Which of 12 crystals of space group Amm2 has a longitudinal speed of sound of 6.479 km/s, within 0.090 km/s? The longitudinal speed of sound was calculated for one candidate at a time with PET-OMat-S in UPET. The following table lists the volume per atom of each candidate, taken from earlier calculations.

\begin{tabular}{lr}
\hline
candidate & volume per atom (Å³) \\
\hline
Al3GaSb3As & 28.604 \\
Pd5RuGe3 & 15.376 \\
GaCu4Ag2Sn & 15.261 \\
ZrNbCu2 & 16.308 \\
MnFeCoNi9 & 11.048 \\
Co2Ni4P3 & 10.878 \\
Ga2In2AsP3 & 24.299 \\
TiAl2CoNi2 & 12.636 \\
NbVTe5 & 34.998 \\
In4SbAsP2 & 29.660 \\
Zn2CdCuO4 & 14.012 \\
Ga3InSb3As & 29.921 \\
\hline
\end{tabular}

The selection is guided by earlier results for crystals of space group Amm2: in these, a larger volume per atom mostly goes with a lower longitudinal speed of sound. The value obtained for Al3GaSb3As, the starting candidate, is 4.587 km/s. To raise the result, a candidate with a smaller volume per atom is needed. TiAl2CoNi2, at 12.636 Å³, gives 6.451 km/s. Since the value is within the tolerance, this crystal is identified as the one sought, and no further candidates need to be examined.